For Sc3BiTe4Se2 (single layer), we search for the share of Te replaced by S that brings the lattice parameter b to 6.74 Å, within 0.02 Å. Each run uses PBE in GPAW 26.7.0. The available runs use 0, 25, 50, 75 and 100 %, and nothing lies in between.

A first run at 0 % returns 7.18 Å.

The search starts at the end of the available range, but the value there is too high. As a result, every remaining candidate lies on one side, and 25 % comes next. It yields 7.08 Å.

Still not far enough, so the search moves further to 75 %, which gives 6.83 Å.

Drawing a straight line through the last two results, we expect the target at about 93 %. The closest setting we can use is 100 %, which yields 6.75 Å.

This meets the target of 6.74 Å within the tolerance, after four runs in total.